The volume per atom of HfVO4 (I-4m2) as a function of biaxial strain in the (001) plane

At what biaxial strain in the (001) plane does HfVO4 (I-4m2) attain a volume per atom of 12.41 Å³, to within 0.01 Å³? Calculations with PBE in VASP 6.6.1 are used to answer this. Calculations are available only at the following settings: -3, -2, -1 and 0 %.

The first run, at −1 %, gives 12.51 Å³. The result up to this point is too high. Given that stretching a crystal usually gives it more volume, the setting −3 % is examined next. It gives 12.39 Å³. The target lies between the results at −3 % and −1 %, so the next run is made at −2 %, between the two. It gives 12.45 Å³. The settings −3 % and −2 % are neighbours, and the target of 12.41 Å³ lies between their results, but neither result is within the tolerance. The closer of the two is −3 %, with 12.39 Å³. A linear interpolation between them reaches the target at about −2.7 %.

The table that follows lists each of the runs described above, ordered as they were performed.

\begin{tabular}{lr}
\hline
strain (\%) & volume per atom (Å³) \\
\hline
-1 & 12.51 \\
-3 & 12.39 \\
-2 & 12.45 \\
\hline
\end{tabular}